Target: a mean nearest-neighbour distance of 2.642 Å ± 0.001 Å for Li4In2CoCu (R3m). Runs with PBEsol in the unnamed plane-wave code vary the biaxial strain in the (11-20) plane until the target is met. Runs are possible only at -0.75, 0, +0.75 and +1.5 %.

At +0.75 %, the first result is 2.638 Å. The current result is too low. It is known that stretching a crystal usually moves its atoms apart. This points to +1.5 %, which gives 2.642 Å. With this result inside the tolerance, the search ends. It takes two runs in all.